The aim is to find the pressure that gives AlGa3O6 (Cm) a mean nearest-neighbour distance of 1.821 Å, within 0.001 Å. This is worked out with a series of calculations using SevenNet-0+D3(BJ) in SevenNet 0.13.0. The choice is limited to the settings that can actually be calculated, namely 0, 2, 4 and 8 GPa.

To begin with, a run at 0 GPa gives 1.841 Å. With the current value too high, we can use a simple physical fact. Pressure usually brings the atoms closer together. Following this, the search moves to 4 GPa and obtains 1.830 Å. The last two runs, joined by a straight line, reach the target at roughly 7.3 GPa. So the next run is at 8 GPa, the nearest setting available, giving 1.821 Å. This meets the target of 1.821 Å within the tolerance, so no further runs are needed. In all, the search took three runs.